### Setting the volume per atom of InAlN2 (P3m1) by variation of biaxial strain in the (0001) plane

For InAlN2 (P3m1), the biaxial strain in the (0001) plane is sought at which the volume per atom equals 13.118 Å³ to within 0.030 Å³. The volume per atom is calculated with PBEsol using Quantum ESPRESSO 7.5. Calculations could be carried out only at the following settings: -1.6, -0.8, 0, +0.8 and +1.6 %.

The first run, at +0.8 %, gave 13.061 Å³. Given that stretching a crystal usually gives it more volume, a value that is too low indicates on which side the next setting should lie. Accordingly, +1.6 % was chosen and gave 13.206 Å³. No available setting gives a result within the tolerance. The two settings on either side of the target of 13.118 Å³ are +0.8 % and +1.6 %, and the closer of them is +0.8 %, which gave 13.061 Å³. Linear interpolation between their results indicates a setting of about +1.11 %.